Target density within crystals of three elements

The target is a density of 6.87 g/cm³, within 0.40 g/cm³. The candidates are 13 crystals of three elements. One candidate at a time is calculated with PBE in Quantum ESPRESSO.

The candidates and their known mean atomic masses are listed below.

| candidate | structure | mean atomic mass (u) |
|---|---|---|
| ScZr3N4 | Pm-3m | 47 |
| CoCO3 | R-3c | 24 |
| NiPdPt2 | Pmmm | 139 |
| YAuSn | P6_3mc | 135 |
| Zr5NbN6 | C2/m | 53 |
| Sc2GaN3 | P-3m1 | 34 |
| Cr3CuC | Pm-3m | 46 |
| GaSbN2 | P3m1 | 55 |
| NiIrSi2 | Pmm2 | 77 |
| TaW5N6 | P3m1 | 99 |
| TaSiGe | I4mm | 94 |
| LiInSe | P4/mmm | 67 |
| SrLiN | P4_2/mmc | 36 |

For crystals of three elements, the mean atomic mass and the density tend to rise together. A higher mean atomic mass usually means a higher density. The search uses this pattern.

1. The first candidate is TaW5N6. Its density comes out as 13.58 g/cm³.
2. This is above the target. The next candidate should have a lower mean atomic mass. The choice is Sc2GaN3 (34 u), which gives 5.12 g/cm³.
3. The last two results, joined by a straight line, suggest a mean atomic mass of about 47 u. Among those left, ScZr3N4 (47 u) is closest, and it gives 6.51 g/cm³.

This is the crystal sought. The search stops after three runs.